## Volume per atom of Zr4Pt3RuSi4 (Pm) as a function of strain along [010] under uniaxial stress

The volume per atom of Zr4Pt3RuSi4 (Pm) depends on the strain along [010] under uniaxial stress. The setting at which it reaches 16.456 Å³, within 0.009 Å³, is located here by calculations with PBE in VASP. The available settings are restricted to 0, +1, +2 and +3 %, and no intermediate values can be computed.

Starting at +3 %, one obtains 16.641 Å³. The value obtained so far is too high. Since stretching a crystal usually gives it more volume, the next run is made at +1 %, which gives 16.512 Å³. A straight line through the last two runs reaches the target at about +0.1 %. The nearest available setting is 0 %, which gives 16.452 Å³. This result agrees with the target of 16.456 Å³ within the tolerance, and the search ends after three runs.